**Candidates among crystals of space group Fmm2 that contain tellurium for a required lattice parameter b**

The task is to find, among 14 crystals of space group Fmm2 that contain tellurium, one whose lattice parameter b equals 8.1991 Å within 0.0500 Å. Each candidate is calculated in turn with the unnamed code at the r2SCAN level.

Each candidate is listed with its mean atomic mass, which is known beforehand.

```
candidate,mean atomic mass (u)
Hg2Pb2Te3Se,160
In2Ag2TeSe3,101
Al6Ag2AsP3Te4,66
Ga2Ag2TeSe3,90
Zr2HfSnTe2O6,69
Sc2Ag2TeSe3,84
Zn3CdTe2Se2,90
Mg2ZnHgTe2S2,79
CdCu2SnTe2S2,85
Na4Ag3AuTe2Se2,85
Hg2Pb2TeSe3,148
Al6Ag2As3PTe4,71
ZnCd3Te2Se2,102
Na4AgAu3Te2Se2,100
```

The choice is guided by earlier results for crystals of space group Fmm2 that contain tellurium, in which the lattice parameter b is mostly larger where the mean atomic mass is higher.

The search is begun with Al6Ag2AsP3Te4, for which 8.1462 Å is obtained. Since the result is too low, a higher mean atomic mass is required. The candidate Zr2HfSnTe2O6 (69 u) gives 8.0657 Å. The result for Zr2HfSnTe2O6 moved away from the target, contrary to the rule of thumb, so the mean atomic mass is evidently not the only factor. The search is continued. As the value lies below the target, Mg2ZnHgTe2S2 is selected, having a higher mean atomic mass of 79 u. It gives 8.6615 Å. By a straight line through the last two points, the target lies near a mean atomic mass of 71 u. Al6Ag2As3PTe4, with 71 u, comes closest and gives 8.2325 Å. For Al6Ag2As3PTe4, 8.2325 Å is found, which satisfies the target. In all, four runs were required.